Aim of this series: the biaxial strain in the (001) plane giving Ba2LaCu3O7 (Pmmm) a volume per atom of 13.75 Å³ within 0.02 Å³, found from runs with PBEsol in VASP 6.6.1. Only the settings 0, +1, +2 and +3 % were available for runs.

Started at +2 %. Result: 13.92 Å³. The value so far was too high. Since stretching a crystal usually gives it more volume, the next run used +1 %, on the side this pointed to, and gave 13.76 Å³. That met the target within the tolerance. The search was closed after two runs.